### Picking one of the crystals of four elements by its maximum zone-centre phonon frequency without LO shift

Which of 11 crystals of four elements has a maximum zone-centre phonon frequency without LO shift of 137 cm⁻¹, give or take 20 cm⁻¹? To answer this, we calculate the maximum zone-centre phonon frequency without LO shift of one candidate after another, using PBEsol in the unnamed plane-wave code. To guide the choice, the table below lists the mean atomic mass of each candidate, which is already known.

| candidate | structure | mean atomic mass (u) |
|---|---|---|
| InAu3BiSb | P2_1/m | 172.7 |
| Al2Ag2TeSe3 | C2 | 79.3 |
| Al5Ga3As4N4 | Cm | 43.7 |
| Cu2GeTeS2 | Imm2 | 65.2 |
| BaCaZr2O6 | I-42m | 45.6 |
| ScZnAlO4 | Imma | 28.8 |
| Mg2Zn5Te6S | R3m | 83.8 |
| Ba3ZrHf2O9 | P-3m1 | 66.9 |
| CdPbSeS | Pmm2 | 107.7 |
| TiAlNiAg | P4mm | 60.4 |
| Zr4PdPt3Ge4 | P-43m | 112.3 |

Earlier results for crystals of four elements show that those with a higher mean atomic mass mostly have a lower maximum zone-centre phonon frequency without LO shift, and we use this to guide the choice of candidates.

The first candidate is Mg2Zn5Te6S, and the calculation gives 310 cm⁻¹. The result lies above the target. Following the rule of thumb, we pick a crystal whose mean atomic mass is higher, namely Zr4PdPt3Ge4 (112.3 u), and obtain 241 cm⁻¹. Because the value is above the target, we look for a higher mean atomic mass and take InAu3BiSb (172.7 u). Its result is 143 cm⁻¹. This matches the target of 137 cm⁻¹, so the search stops after three runs.